### Which pressure brings ScTiN2 (P4/mmm) to the wanted density

I searched for the pressure at which the density of ScTiN2 (P4/mmm) is 5.21 g/cm³, give or take 0.01 g/cm³, using PBEsol in VASP. Keep in mind that the calculations can only be done at 0, 5, 10 and 15 GPa.

The first run, at 0 GPa, gave 4.94 g/cm³. With the current value too low, and given that pressure raises the density, the sensible next step was 10 GPa. It produced 5.13 g/cm³. Going by a straight line through the last two points, about 14.2 GPa should hit the target. The nearest setting, 15 GPa, gave 5.21 g/cm³. Since that falls inside the tolerance, no further runs were needed. In total it took three runs.